Here we search for the share of In replaced by Al that gives AgInTe2 (I-42d) a band gap of 1.782 eV, with a tolerance of 0.070 eV, by running HSE06@PBE calculations in GPAW 26.7.0. Before these calculations, the crystal structures had been relaxed with a different method, r2SCAN. Runs are available at 0, 25, 50, 75 and 100 % and at no other settings.

Our starting point is 0 %, which gives 0.872 eV. The value from the first run, made at the end of the range, is too low. The remaining settings all lie on one side, so 25 % comes next. It yields 1.109 eV. From a linear estimate through the last two runs we get about 96 %, so we run at the nearest available setting, 100 %. It gives 2.007 eV. The straight line through our last two points crosses the target near 81 %. Running at 75 %, the closest setting, gives 1.638 eV. No setting reaches the target within the tolerance. The target of 1.782 eV lies between the results for the neighbouring settings 75 % and 100 %, but neither result is close enough. The closest is 75 %, with 1.638 eV. A straight line between the two results reaches the target at about 85 %.